The aim is to find, among 12 crystals of two elements, a crystal with a volume per atom of 27.6 Å³, accepted within 0.8 Å³. Each candidate is calculated separately with PW91, using GPAW 26.7.0.

For all candidates, the mean atomic mass is available before the search begins. The values are as follows.

```
candidate,mean atomic mass (u)
K3Ba (Fm-3m),64
FeNi (WC type),57
Li3In (Fm-3m),34
SnSe (rock salt),99
ZrC (rock salt),52
HgF2 (fluorite),80
Al2Ga (CdI2 type),41
PbTe (CsCl type),167
TiO2 (P4_2/nmc),27
HgS (wurtzite),116
VNi3 (I4/mmm),57
Cu3Sn (Fm-3m),77
```

Earlier results for crystals of two elements show that those with a higher mean atomic mass mostly have a larger volume per atom. The next candidate is chosen with this in mind.

The search begins with Li3In, which gives 18.4 Å³. The result is below the target. The search therefore moves to a crystal with a higher mean atomic mass, FeNi (57 u), which gives 11.3 Å³. The calculation for FeNi did not follow the rule of thumb and moved away from the target. This means the mean atomic mass does not account for everything, and further candidates are tried. Since the value is too low, a candidate with a higher mean atomic mass is chosen next. This is SnSe, whose mean atomic mass is 99 u, and its result is 27.7 Å³. This crystal is the one that was looked for, so the search ends here.